Which biaxial strain in the (001) plane gives GaIn3P4 (P-43m) a density of 4.57 g/cm³? A deviation of up to 0.01 g/cm³ is accepted. The density is calculated with PET-OMat-S in UPET. Calculations can be done for -3, -2, -1 and 0 % and for no other setting.

At 0 %, the result is 4.47 g/cm³.

So far the result is too low. We know that stretching a crystal usually lowers its density. That points to -1 %, which gives 4.52 g/cm³.

A straight line through the last two runs reaches the target near -2.0 %. The nearest available setting is -2 %, which gives 4.57 g/cm³.

This meets the target, 4.57 g/cm³, within the tolerance. The search took three runs.